Which strain along [100] under uniaxial stress gives Al2Ga4As3P3 (Pm) a minimum direct gap of 1.083 eV, allowing 0.010 eV? The answer comes from calculations with PBEsol+D3(BJ), run in SIESTA. All calculations start from structures that had been relaxed with r2SCAN. Runs can only be done at 0, +1.2, +2.4 and +3.6 %. Nothing in between is available.

A first run at 0 % gives a value of 1.347 eV. With the first run at an extreme setting giving too high a value, there was only one way to go, and +2.4 % was run next, giving 1.185 eV. From a linear estimate through the last two points, the target lies near +3.9 %. The closest available setting, +3.6 %, yields 1.083 eV. After three runs, the setting +3.6 % gives 1.083 eV and meets the target.